The film height of Mo2Te3S (single layer) as a function of biaxial strain in its plane

The aim was to find the biaxial strain in its plane at which Mo2Te3S (single layer) has a film height of 3.70 Å, to within 0.01 Å, using r2SCAN+SOC calculations in the unnamed code. The available runs are restricted to 0, +1.2, +2.4 and +4.8 %, and intermediate settings were not computed.

A first calculation at 0 % yields 3.73 Å. With the first run at an extreme setting giving too high a value, there was only one way to go, and +1.2 % was run next, giving 3.70 Å. This is within the tolerance, which ends the search after two runs.